At what biaxial strain in the (0001) plane does the maximum zone-centre phonon frequency without LO shift of InN (wurtzite) come to 566 cm⁻¹? A result within 1 cm⁻¹ is accepted, and each run is made with PET-OMat-S+D3(BJ) in UPET 0.3.1. The settings at which a calculation may be performed are restricted to -2.25, -1.5, -0.75 and 0 %.

First, the calculation is carried out at 0 %. The result is 555 cm⁻¹.
A result that is too low was obtained at the extreme setting used first. Hence only the settings on the remaining side need be considered. With -0.75 %, the value 559 cm⁻¹ is found.
The linear estimate from the last two runs is about -2.06 %. Since -2.25 % is the nearest available setting, it is chosen, and it gives 575 cm⁻¹.
If the last two points are joined by a straight line, the target is met at roughly -1.41 %. At -1.5 %, the nearest setting that can be used, the result is 566 cm⁻¹.
This is within the tolerance, and the search is ended.